### Target minimum direct gap: a search through crystals of three elements

The question was which of 11 crystals of three elements came to a minimum direct gap of 3.330 eV, within 0.200 eV. Candidates were calculated one after the other with PBEsol in VASP 6.6.1. Values of mean nearest-neighbour distance from earlier calculations, one per candidate:

| candidate | mean nearest-neighbour distance (Å) |
|---|---|
| Al2SiO5 (Pnma) | 1.685 |
| NaBiO3 (R3c) | 2.141 |
| YScO3 (R32) | 2.144 |
| HfTiS4 (P-4m2) | 2.458 |
| Be3B2O6 (P4_2/mnm) | 1.541 |
| Li3AsO4 (Pmn2_1) | 1.803 |
| MgTa2O6 (P-42_1m) | 1.925 |
| ZrSiO4 (P4/nbm) | 1.759 |
| Rb2PbCl6 (Fm-3m) | 2.772 |
| ZrNiSn (half-Heusler) | 2.628 |
| MnCr2O4 (I4_1md) | 1.981 |

Earlier results for crystals of three elements showed that those with a larger mean nearest-neighbour distance mostly had a smaller minimum direct gap. This guided the choice of candidates.

Run 1 was on NaBiO3. The minimum direct gap came to 0.537 eV. Since the value was too low, the next candidate needed a smaller mean nearest-neighbour distance. Al2SiO5, at 1.685 Å, was run and gave 5.163 eV. Linear estimate from the last two results: target at a mean nearest-neighbour distance of about 1.866 Å. Closest remaining candidate was MgTa2O6 (1.925 Å). Result: 3.345 eV. The value fell within the tolerance, so the search ended with this crystal.